### Finding the share of In replaced by Ga that gives In2O3 (Pbcn) a target lattice parameter b

Using SevenNet-0 in SevenNet 0.13.0, we looked for the share of In replaced by Ga at which the lattice parameter b of In2O3 (Pbcn) equals 5.07 Å to within 0.03 Å. The calculations can only be carried out at 0, 37.5, 50, 75 and 100 %, so the answer has to come from among these settings.

The first run, at 37.5 %, gives 5.37 Å. Because the result is too high and the trend is not yet known, a second calculation follows at 0 %, with 5.59 Å.

Drawing a straight line through the last two results puts the target near 89 %, so we run at 100 %, the closest setting available, and get 5.06 Å. The result is within the tolerance, which completes the search after three runs.